The task is to find, among 8 films with (110) faces, one with a band gap of 2.331 eV, give or take 0.100 eV. Each candidate is calculated in turn with r2SCAN in the unnamed plane-wave code. Each candidate's mean nearest-neighbour distance is already known from past calculations. The table gathers them in one place.

```
candidate      crystal structure                    film  mean nearest-neighbour distance (Å)
Ti2N(110)                 rutile                   6.9 Å                                2.030
Hf2Au(110)                     –  9 Å, Au at the surface                                2.877
CdSiBi2(110)               I-42d                   9.2 Å                                2.717
Si2N2O(110)               Cmc2_1                   4.7 Å                                1.627
AlGaInP3(110)             C222_1                  15.9 Å                                2.378
TiNbC2(110)               P4/mmm                  11.0 Å                                2.133
AlRh(110)              CsCl type                   8.5 Å                                2.534
TaAl5Rh4(110)             P4/mmm                   4.2 Å                                2.527
```

For films with (110) faces, the mean nearest-neighbour distance and the band gap tend to move in opposite directions. Earlier results show that a larger mean nearest-neighbour distance mostly means a smaller band gap. The search follows that hint.

We start with TiNbC2(110). The calculation gives 0.000 eV. The result is too low. The next pick is Si2N2O(110), with a smaller mean nearest-neighbour distance of 1.627 Å. It returns 3.967 eV. That is too high, so the next candidate should have a larger mean nearest-neighbour distance. The choice is Ti2N(110), whose mean nearest-neighbour distance is 2.030 Å. It gives 0.000 eV. The search ends here without a match. Judging by the results so far and the rule that guided the search, the wanted crystal should have a mean nearest-neighbour distance between 1.627 Å and 2.030 Å. None of the untried candidates falls in that range. The closest result came from Si2N2O(110), with 3.967 eV.